The objective was a density of 7.2 g/cm³, within 0.3 g/cm³, from one of 10 crystals of two elements. Candidates were calculated one after another in VASP with LDA.

The mean atomic mass of each candidate was already known and is listed below.

| candidate | structure | mean atomic mass (u) |
|---|---|---|
| LuPd | CsCl type | 140.7 |
| LiGa3 | Cu3Au type | 54.0 |
| NaH | P6_3/mmc | 12.0 |
| InBi | P4/nmm | 161.9 |
| Ti2Ag | I4/mmm | 67.9 |
| ZnHg3 | Cu3Au type | 166.8 |
| MoS2 | CdI2 type | 53.4 |
| CrO2 | fluorite | 28.0 |
| ZrAs5 | F-43m | 77.6 |
| Ti7Mo | R-3m | 53.9 |

Among crystals of two elements, earlier data showed mean atomic mass and density mostly rising together: a higher mean atomic mass usually meant a higher density. Candidates were picked accordingly. Run one was done for ZnHg3 and gave 13.8 g/cm³. Too high. The next candidate, Ti2Ag, had a lower mean atomic mass (67.9 u) and gave 7.0 g/cm³. This crystal matched the requirement, and the search ended after two runs.